One candidate at a time, PW91 calculations in VASP 6.6.1 are used to find which of 9 crystals of three elements reaches a Young's modulus of 76.2 GPa, to within 8.0 GPa. Values of volume per atom for the candidates are known from earlier calculations and are given in the following table.

```
candidate     structure  volume per atom (Å³)
Na3AuO            Pm-3m                 19.65
SiGeO4             Cmmm                  8.92
SnPbTe2          P4/mmm                 34.17
GeSn4C3           P-43m                 19.56
Na3LiI4           P-43m                 42.50
AlGa2Sb3          I-4m2                 30.06
Na3LiBr4          P-43m                 33.29
TiNiGe     half-Heusler                 15.19
ZrPtGe     half-Heusler                 20.01
```

Previous results show that, for crystals of three elements, the volumes per atom and Young's moduli mostly move in opposite directions: a larger volume per atom goes with a lower Young's modulus. The choice was made accordingly. The search begins with SiGeO4, which gives 392.6 GPa. This is too high, so a crystal with a larger volume per atom is taken next: Na3LiBr4, with 33.29 Å³. It gives 9.4 GPa. A straight line through the last two results puts the target at a volume per atom of about 29.04 Å³. Of those left, AlGa2Sb3 comes nearest (30.06 Å³) and gives 71.7 GPa. This crystal is the one sought, and the search ends here.